To find the biaxial strain in the (0001) plane for which the density of MgZn3Cd3Se7 (R3m) is 5.049 g/cm³ (within 0.020 g/cm³), I ran a series of PBEsol calculations in VASP 6.6.1. Only 0, +1.5, +3 and +4.5 % can be used as settings.

At 0 %, the first calculation yields 5.194 g/cm³. The value so far is too high. Since stretching a crystal usually lowers its density, I moved to +3 %, which gave 5.010 g/cm³.

Since the results at 0 % and +3 % bracket the target, the next run was at +1.5 %, between the two. It yields 5.101 g/cm³. The neighbouring settings +1.5 % and +3 % give results on either side of the target of 5.049 g/cm³, and no setting between them is available. Neither result lies within the tolerance. The closest is +3 %, with 5.010 g/cm³, and a straight line through both results meets the target near +2.4 %.